This section concerns the biaxial strain in its plane needed for the ionisation energy of Hf4Se3S5 (single layer) to reach 5.721 eV, within a tolerance of 0.020 eV. I ran PBEsol calculations in VASP at successive settings. Calculations can be carried out only at the following settings: -2.4, -1.2, 0, +1.2 and +2.4 %.

My first run used 0 % and gave a value of 5.838 eV.

The result is too high, but one point cannot show the direction of change, so I added a run at +2.4 %. This gave 6.044 eV.

The last two runs, joined by a straight line, point to about -1.4 %. At -1.2 %, the closest available setting, I obtained 5.720 eV.

This is close enough to 5.721 eV to fall within the tolerance, so no further runs were needed.